## A search among crystals of space group Cmmm for a wanted density

We seek, among 13 crystals of space group Cmmm, a crystal with a density of 12.3 g/cm³. A deviation of 0.3 g/cm³ is accepted. Each candidate is calculated separately with PBE, using SIESTA 5.4.2. The mean atomic mass requires no new calculation. The table shows it for every candidate.

| candidate | mean atomic mass (u) |
|---|---|
| YCoNi4 | 64 |
| ZrGe3O8 | 36 |
| TiMoS4 | 45 |
| TaW3 | 183 |
| Si2SnCO8 | 26 |
| TiTaN | 81 |
| VSeO | 49 |
| Ta3VC4 | 80 |
| HfWSi4 | 79 |
| Si2GeSnO8 | 31 |
| TaSnS4 | 71 |
| TaVO5 | 45 |
| TiTa3C4 | 80 |

Earlier results suggest a rule that holds for crystals of space group Cmmm. Where the mean atomic mass is higher, the density is mostly higher as well. We follow this rule in choosing candidates.

1. The starting candidate is VSeO. The value obtained is 5.5 g/cm³.
2. Too low. We move to a higher mean atomic mass and select Ta3VC4, with 80 u. There the value is 12.4 g/cm³.

With this result the target is met. The search ends here.